Tuning the mean nearest-neighbour distance of AlMo3 (Pm-3n) by varying the pressure

At which pressure does the mean nearest-neighbour distance of AlMo3 (Pm-3n) come to 2.5357 Å, within 0.0020 Å? We answered this with r2SCAN calculations in the unnamed code. Only 0, 3, 6 and 12 GPa are available as settings for the runs.

We started at 12 GPa. This gives 2.5071 Å.

The current result is too low. Because pressure usually brings the atoms closer together, the search moved to 3 GPa, which gave 2.5356 Å.

This meets the target within the tolerance. The search required two runs.